Calculations with PBE in GPAW determine the thickness of a hydrogen-capped film with (110) faces that brings the band gap of SiC (zinc blende) to 1.778 eV within 0.050 eV. Calculations can be run at 4.6, 7.7, 10.8 and 13.9 Å and at no other settings.

At 13.9 Å: 1.675 eV.

10.8 Å is tried next, as the first run, made at the outermost setting, came out too low and left settings on one side only. Result: 1.812 eV.

That matches 1.778 eV within tolerance, and the search stops here, after two runs.